## Selecting among crystals that contain cobalt by density of states near the Fermi level

The aim is to identify one of 11 crystals that contain cobalt with a density of states near the Fermi level of 0.87 states/eV per atom, accurate to 0.03 states/eV per atom, and r2SCAN calculations in the unnamed plane-wave code are carried out candidate by candidate. Structural relaxation preceded the calculations and was performed with PBE.

The table below gives the mean atomic mass of each candidate, which is known beforehand.

| candidate | structure | mean atomic mass (u) |
|---|---|---|
| CoAgSn2 | Pmn2_1 | 101 |
| Ti3CoPd2Ge3 | Amm2 | 70 |
| Mn2GaTlCo4 | R-3m | 77 |
| Co2NiSi6 | I4/mmm | 38 |
| Al2CoRh | P4/mmm | 54 |
| Fe2Co3Ni3 | Pmmm | 58 |
| Co4SiGe | P-6m2 | 56 |
| Fe2CoNi | Cm | 57 |
| FeCoB2 | Pmn2_1 | 34 |
| CoNiSiGe | P2_1 | 55 |
| Co4PtGe | P-6m2 | 84 |

For crystals that contain cobalt, earlier results show that the mean atomic mass and the density of states near the Fermi level mostly rise together, with a higher mean atomic mass usually coinciding with a higher density of states near the Fermi level, and the search made use of this.

The search starts with Co4PtGe, for which the calculation gives 0.99 states/eV per atom. Because the last value is too high, Mn2GaTlCo4 is chosen next for its lower mean atomic mass of 77 u, yielding 0.90 states/eV per atom. This crystal is therefore the one that was sought, and the search ended there.